Calculations with r2SCAN in VASP are used to find at which biaxial strain in the (001) plane the density of InAg (Pm) comes to 8.917 g/cm³, within 0.009 g/cm³. Runs could be performed at -1.6, -0.8, 0, +0.8 and +1.6 % and at no other settings.

The first run, at 0 %, gives 8.824 g/cm³. Here the value was too low, and stretching a crystal usually lowers its density. The next setting chosen on that basis was −1.6 %, giving 8.923 g/cm³. This meets the target: at −1.6 % the value is 8.923 g/cm³, after two runs in all. For exactly 8.917 g/cm³, interpolation between the runs suggests about −1.503 %.